**Finding a set ionisation energy among films with (001) faces that contain fluorine**

The question is which of 12 films with (001) faces that contain fluorine reaches an ionisation energy of 5.51 eV, within 0.10 eV. Each candidate is calculated in turn, with HSE06@PBE in GPAW. The structures used here come from a relaxation with PBE. That step came first. For each candidate, earlier calculations provide the band gap. These values are listed below.

| candidate | crystal structure | film | band gap (eV) |
|---|---|---|---|
| HfNF(001) | P-1 | 15.9 Å | 3.20 |
| MgF2(001) | rutile | 7.7 Å | 8.09 |
| Na3HF2(001) | C2/m | 12.7 Å | 4.73 |
| NaF(001) | rock salt | 4.7 Å | 7.54 |
| SnF2(001) | P4_12_12 | 10.6 Å | 4.37 |
| RbF(001) | rock salt | 14.4 Å | 6.76 |
| ZnF2(001) | rutile | 7.9 Å | 5.87 |
| KF(001) | rock salt | 16.3 Å | 7.11 |
| Rb2K3F5(001) | – | 14 Å, Rb at the surface | 6.55 |
| CaZnF4(001) | I4_1/a | 11.2 Å | 7.30 |
| PbF2(001) | Pnma | 15.7 Å | 5.65 |
| K3Ag2F5(001) | – | 14 Å, Ag at the surface | 3.60 |

Earlier results for films with (001) faces that contain fluorine show a trend. Those with a larger band gap mostly have a higher ionisation energy. This guides the choice of candidates.

Start with KF(001). The run gives 7.79 eV. Above the target. Next candidate: Na3HF2(001), with a smaller band gap of 4.73 eV. Result: 5.46 eV. This crystal meets the target. The search is complete.